At which volume per atom does the pressure of Ta (Pm-3m) come to -4.9 GPa, within 2.0 GPa? We determine this with r2SCAN in the unnamed plane-wave code. Only the settings 17.804, 18.613, 19.359, 20.233, 20.346, 21.041, 21.851 and 22.66 Å³ are open to calculation.

The search begins at 20.346 Å³, where the result is 0.0 GPa.

The current result is too high. It is known that a smaller volume means a higher pressure. The search accordingly steps to 21.041 Å³, where the value becomes -5.3 GPa.

With this value inside the tolerance, no further run is needed.